Sought here is the biaxial strain in the (001) plane that gives InSb (I-4m2) a Fermi velocity of 11.926 ×10⁵ m/s within 0.010 ×10⁵ m/s. The values come from PBE+D3(BJ) in VASP. At settings other than -0.8, 0, +0.8 and +1.6 %, no runs can be done.

Starting at −0.8 % yields 11.960 ×10⁵ m/s. With the first run at a limit of the range and its value too high, the remaining choices all lie on one side. The run at +0.8 % yields 11.848 ×10⁵ m/s. Following a straight line through the last two runs leads to about −0.31 %. At 0 %, nearest to that, the result is 11.928 ×10⁵ m/s. This falls within the tolerance, so the search for 11.926 ×10⁵ m/s ends with three runs.